The task is to pick out, among 8 crystals of three elements, one with a minimum direct gap of 4.15 eV, within 0.10 eV. Each candidate is calculated in turn with r2SCAN+D3(BJ) in the unnamed plane-wave code. The table below gathers the volume per atom of each candidate, taken from earlier calculations.

\begin{tabular}{lrr}
\hline
candidate & structure & volume per atom (Å³) \\
\hline
NbBr3O & C2/m & 24.694 \\
TaBO4 & I4\_1/amd & 8.794 \\
AlGa2Sb3 & P3m1 & 28.592 \\
MgSn5O6 & Pmm2 & 17.173 \\
Zn3CdSe4 & P-43m & 23.774 \\
YGa3O6 & R3 & 10.538 \\
LiScO2 & R-3m & 12.333 \\
WMo2S6 & Cm & 17.889 \\
\hline
\end{tabular}

In earlier calculations on crystals of three elements, a larger volume per atom has mostly been accompanied by a smaller minimum direct gap, which gives the search a sensible direction.

The first candidate is MgSn5O6, and its minimum direct gap comes out at 1.83 eV. The result falls short, which calls for a crystal with a smaller volume per atom. The choice falls on TaBO4, at 8.794 Å³, and the calculation gives 4.11 eV. That falls inside the tolerance, so this is the crystal the search set out to find.